**Finding the share of As replaced by Bi that gives AlAs (zinc blende) the wanted maximum gap near the Fermi level**

This entry tracks the search for the share of As replaced by Bi that brings the maximum gap near the Fermi level of AlAs (zinc blende) to 1.712 eV, within 0.040 eV, using mBEEF calculations in VASP 6.6.1. We only have calculations at 0, 3.7, 6.25 and 12.5 %, so those are the settings to choose from.

A first calculation at 12.5 % comes out at 1.247 eV. At the end of the range, the first run gave a value that is too low. That leaves settings on one side only. Next is 3.7 %, which gives 1.855 eV. Going by a straight line through the last two runs, the target should be at about 5.8 %. Running at the nearest setting, 6.25 %, gives 1.700 eV. That counts as a match for the target, and the search ends here after three runs.